We are looking for a crystal among 13 films that contain gallium whose electron affinity is 3.42 eV, to within 0.04 eV. Each candidate is calculated with r2SCAN in VASP, one after the other. The crystal structures were relaxed beforehand with PBE, a different method from the one used for these values.

We start from the band gap of each candidate, which earlier calculations provide:

\begin{tabular}{lrrr}
\hline
candidate & crystal structure & film & band gap (eV) \\
\hline
CaGa2As2(11-20) & R-3m & 4.0 Å & 1.28 \\
Al2Ga3P5(11-20) & R3m & 7.8 Å & 1.63 \\
Al2Ga2BiSb2As(11-20) & – & 9 Å, As at the surface & 0.89 \\
GaAlN2(010) & Pmc2\_1 & 5.5 Å & 2.54 \\
Ga5As4P(11-20) & R3m & 4.0 Å & 1.89 \\
AlGa2In3N6(10-10) & P31m & 15.2 Å & 0.99 \\
AlGa2B2P5(11-20) & R3m & 7.2 Å & 1.18 \\
Ga2AsN(11-20) & P3m1 & 5.4 Å & 0.74 \\
Al5GaSb6(010) & Cm & 13.2 Å & 0.95 \\
Al2Ga2InSb5(11-20) & R3m & 8.9 Å & 0.98 \\
GaInSb2(11-20) & R3m & 9.1 Å & 0.84 \\
GaIn5As6(010) & Cm & 13.0 Å & 0.77 \\
Al3Ga2As5(100) & – & 8 Å, As at the surface & 1.47 \\
\hline
\end{tabular}

Within films that contain gallium, earlier results link a larger band gap to a smaller electron affinity in most cases. This relation shapes the choice of candidates.

The first candidate is AlGa2B2P5(11-20), and its electron affinity comes out as 4.36 eV.

Since the value is too high, we picked GaAlN2(010), which has a larger band gap of 2.54 eV. The result is 3.40 eV.

That matches the target of 3.42 eV within the tolerance, and the search ends after two runs.